The aim of this search is to identify, among 14 films with (11-20) faces, one whose surface energy equals 1.084 J/m² to within 0.060 J/m². Each candidate was calculated individually with LAMMPS at the EAM level. For reference, the values of mean nearest-neighbour distance obtained in earlier calculations are summarised below for all candidates.

| candidate | crystal structure | film | mean nearest-neighbour distance (Å) |
|---|---|---|---|
| FeMo2(11-20) | CdI2 type | 4.3 Å | 2.55 |
| CoAg(11-20) | R-3m | 6.7 Å | 2.57 |
| NiCu(11-20) | R-3m | 5.0 Å | 2.49 |
| AlCoCu(11-20) | P3m1 | 6.7 Å | 2.52 |
| FeCoNi(11-20) | P3m1 | 8.0 Å | 2.42 |
| Ni6Pt(11-20) | R-3m | 5.1 Å | 2.47 |
| Cu2Ag(11-20) | P-3m1 | 6.7 Å | 2.54 |
| Ag(11-20) | P6_3/mmc | 8.6 Å | 2.81 |
| AlCoNi(11-20) | P3m1 | 6.5 Å | 2.45 |
| Ti(11-20) | P6/mmm | 9.1 Å | 2.73 |
| FeNiPt(11-20) | P3m1 | 4.0 Å | 2.50 |
| Ag3Au(11-20) | R-3m | 8.6 Å | 2.78 |
| FeCo2Ni4(11-20) | R-3m | 6.1 Å | 2.47 |
| Ni(11-20) | hcp | 6.2 Å | 2.46 |

Among films with (11-20) faces, a larger mean nearest-neighbour distance has in earlier results mostly gone with a lower surface energy. The selection of candidates was guided accordingly.

For NiCu(11-20), taken first, the result is 2.811 J/m². As the result exceeds the target, we turned to Ag(11-20), whose mean nearest-neighbour distance is larger (2.81 Å). The calculated value is 1.079 J/m². At 1.079 J/m², Ag(11-20) fulfils the target of 1.084 J/m², and the search ends after two runs.